Finding the shear strain between [100] and [001] that gives BaSrZr2O6 (P4/mmm) a chosen mean nearest-neighbour distance

Our task is to find the shear strain between [100] and [001] at which BaSrZr2O6 (P4/mmm) has a mean nearest-neighbour distance of 2.284 Å, within 0.001 Å. Calculations with MACE-MPA-0, run in MACE, will answer it. We can carry out runs at 0, +1.8, +3.6 and +5.4 % and at no other settings.

We begin at 0 % and obtain 2.286 Å.

Starting at an end of the range gave a value that was too high. That leaves a single direction to search in, and the next choice is +3.6 %. It yields 2.281 Å.

A straight line through the last two runs reaches the target at about +1.4 %. The nearest setting available is +1.8 %, which gives 2.284 Å.

This result lies within the tolerance, which completes the search.